# In search of the right thickness of a film with (11-20) faces: the electron affinity of Cd2TeSe (P3m1)

For Cd2TeSe (P3m1), I searched for the thickness of a film with (11-20) faces that sets its electron affinity to 3.4 eV, within 0.1 eV, using HSEsol in VASP 6.6.1. All structures were first relaxed with PBE, and the calculations start from those. I could only run the calculations at 4.5, 6.8, 9.1 and 11.3 Å, so the answer has to come from those settings.

At 6.8 Å, the result is 3.8 eV. Too high, but a single run does not show which way the value moves. A second run at 4.5 Å gives 3.4 eV. This is within the tolerance, so the search is over.